Tuning the minimum direct gap of Si3N4 (I-43d) by biaxial strain in the (001) plane

The goal is a minimum direct gap of 3.985 eV for Si3N4 (I-43d), within 0.010 eV. We vary the biaxial strain in the (001) plane and calculate with vdW-DF-C09 in SIESTA. Calculations are available only at 0, +1, +2 and +3 %.

A first run at +3 % yields 3.825 eV. The search began at an end of the available settings. That result falls short of the target. The next candidate is +2 %, on the only side left. It yields 3.911 eV.

The last two runs suggest, by a straight line, about +1.1 %. The closest setting we can use is +1 %. It yields 3.987 eV. The result lies within the tolerance. The search ends after three runs.